Searching among crystals that contain silicon for a particular effective electron mass

My aim was a crystal with an effective electron mass of 0.35 mₑ, within 0.02 mₑ, chosen from 12 crystals that contain silicon. I calculated each candidate's effective electron mass in turn with PBEsol in VASP 6.6.1.

I started from earlier calculations, which provide the band gap of every candidate, as listed below.

```
candidate                  band gap (eV)
Si3Sn3N8 (C2)                        1.2
Si3SnO8 (P-4)                        3.9
MgCuAgSiS4 (I-4)                     1.5
LuYSi2O7 (C2/c)                      4.7
HfZn2SiO6 (R3)                       3.4
ZnSiSbAs (I2_12_12_1)                0.3
ZnCdSi2O6 (Cm)                       1.4
Hf3SiO8 (P2/m)                       2.9
SiC2N4 (Pn-3m)                       4.2
SiGeO4 (I4_1/amd)                    2.1
CaSiO3 (cubic perovskite)            3.9
Si3GeSn2N8 (Cc)                      2.0
```

In earlier results for crystals that contain silicon, a larger band gap is mostly paired with a larger effective electron mass. I used that pattern to decide which candidate to try.

First up is MgCuAgSiS4, with an effective electron mass of 0.22 mₑ.

Since the value is too low, I chose Si3GeSn2N8, with a band gap of 2.0 eV, which is larger. The result is 0.37 mₑ.

With this, the search is over: this crystal is the one I was after.